### Determination of the pressure at which Co3PtSi2Ge2 (Pm) attains a specified lattice parameter b

The aim is a lattice parameter b of 3.171 Å (tolerance 0.004 Å) for Co3PtSi2Ge2 (Pm), to be reached by adjusting the pressure. All runs are carried out with Quantum ESPRESSO at the PBEsol level. No settings other than 0, 3, 6 and 12 GPa are available for runs.

At 0 GPa, a value of 3.261 Å is obtained. The current value being too high, the next setting is taken on the side indicated by the fact that pressure usually shortens the lattice parameters. At 3 GPa, 3.236 Å is found. A linear estimate from the last two results places the target near 10.8 GPa. The closest setting available is 12 GPa, which yields 3.172 Å. With this result inside the tolerance, the search is complete after three runs.

All runs are summarised in the following table, in chronological order.

```json
[
  {"pressure (GPa)": 0, "b (Å)": 3.261},
  {"pressure (GPa)": 3, "b (Å)": 3.236},
  {"pressure (GPa)": 12, "b (Å)": 3.172}
]
```